The aim is to locate the biaxial strain in the (001) plane for which the volume per atom of WMoO6 (Fm-3m) comes to 14.081 Å³ within 0.060 Å³, using PBEsol in GPAW. We can run the calculation at -2.4, -1.2, 0, +1.2 and +2.4 % and at no other setting.

The search begins at 0 %, which gives 13.641 Å³. At this point the result is too low. We know that stretching a crystal usually gives it more volume, so the search moves to +1.2 %, and that run gives 13.948 Å³. The last step went the right way but not far enough, so the next run is further on at +2.4 %, giving 14.261 Å³. Both +1.2 % and +2.4 % were run, and the target of 14.081 Å³ sits between their results, but neither is close enough to count. Of the two, +1.2 % is closer at 13.948 Å³. Drawing a straight line between the two results gives an estimate of about +1.7 %.